How to set the pressure so that NbC (rock salt) reaches a chosen shear modulus

We want the pressure at which NbC (rock salt) has a shear modulus of 226.3 GPa, give or take 0.5 GPa. The runs below use PBEsol in Quantum ESPRESSO. Only the following settings are available for the runs: 0, 2, 4 and 6 GPa.

Starting at 0 GPa, the run gives 222.4 GPa. The first run already used the setting at the end of the range, and the value came out too low. That leaves only the settings on one side to try, so the next run was 4 GPa. It gave 229.6 GPa. A straight line through the last two runs reaches the target at about 2.2 GPa. The nearest available setting is 2 GPa, which gives 226.0 GPa. This is within tolerance. The answer is 2 GPa, giving 226.0 GPa, found after three runs.